There are 9 crystals of three elements to choose from. We want one whose formation energy is -0.29 eV/atom, within 0.07 eV/atom, and we calculate one candidate at a time with WC in SIESTA 5.4.2. The table below gives the mean atomic mass of each candidate, which is known in advance.

```
candidate,mean atomic mass (u)
Au2ClO3 (R-3m),79.56
Nb6CoCu (Pm-3),84.99
Co3Bi2S2 (C2/m),94.13
PtAs2O6 (P-31m),48.99
TaNbAl6 (Cmmm),54.47
Ca2SO (Pmma),32.05
Ti3AlC (Pm-3m),36.52
K3I2Br (P-3m1),75.17
Zr5Hf3Si8 (Pm),76.02
```

We can make use of earlier results for crystals of three elements. In those, the mean atomic mass and the formation energy mostly rise together, so a higher mean atomic mass points to a higher formation energy. The first candidate is TaNbAl6, which gives -0.37 eV/atom. The value is below the target. We therefore choose K3I2Br, which has a higher mean atomic mass of 75.17 u, and obtain -1.83 eV/atom. The result for K3I2Br moved away from the target, against the rule of thumb. So the mean atomic mass is not all that matters. The search goes on. We are below the target, so the next crystal should have a higher mean atomic mass. Co3Bi2S2 fits, with 94.13 u, and gives -0.26 eV/atom. That value is near enough to the target, and we stop here with this crystal.